# Target effective electron mass among crystals of 5 elements

The search covers 9 crystals of 5 elements, with a target effective electron mass of 0.10 mₑ and a tolerance of 0.02 mₑ. The effective electron mass of one candidate at a time is calculated with PBEsol in VASP 6.6.1. Values of band gap for all candidates are available from previous calculations:

```
candidate	structure	band gap (eV)
Zn2Cd3TeSeS3	P1	0.8
KSrCO3F	P-6m2	4.2
CsRbAgBiCl6	F-43m	1.6
SrCaGaSbO6	I-4	1.9
ZrCdAu6SeS5	P1	0.5
HfSnPb4Sb2O13	Cm	1.4
AlGaIn4As3P3	Cm	0.3
BaAlGaH2O3	P-62c	2.7
YAl6GaIn4N12	P1	1.6
```

In earlier results for crystals of 5 elements, the effective electron mass is mostly larger when the band gap is larger. This relation is used to select the next candidate.

For SrCaGaSbO6, the first candidate, the effective electron mass comes out as 0.33 mₑ.

This is above the target, so the next candidate has a smaller band gap: Zn2Cd3TeSeS3, with a band gap of 0.8 eV. It gives 0.10 mₑ.

The search ends here, since this crystal meets the target within the tolerance.